Among 13 crystals of space group R-3m, a crystal with a mean nearest-neighbour distance of 3.00 Å, within 0.04 Å, was sought. Candidates were calculated one after another using PBE in SIESTA.

Each candidate is listed below with its mean atomic mass, which was known before the search.

```
candidate  mean atomic mass (u)
NiPd                      82.56
InAgO2                    63.67
Sr2N                      63.08
AgBiS2                    95.24
ZrHf                     134.86
Na6ZnGa2                  38.09
ZrHfC2                    73.43
ScTiC2                    29.21
MnMo3                     85.70
GaPb                     138.46
SnPb6S7                  113.31
K4NaCl5                   35.66
MgSiAs2                   50.56
```

In earlier results for crystals of space group R-3m, a larger mean nearest-neighbour distance was mostly found where the mean atomic mass was higher. This trend guided the search.

The first candidate was InAgO2, with a mean nearest-neighbour distance of 2.14 Å. The value was too low. The search moved to a higher mean atomic mass with GaPb (138.46 u), which gave 3.27 Å. The last two results, joined by a straight line, suggested a mean atomic mass of about 120.59 u. The next run was therefore for SnPb6S7, at 113.31 u, and gave 3.00 Å. This crystal met the tolerance, and the search ended with it. In total, three runs were made.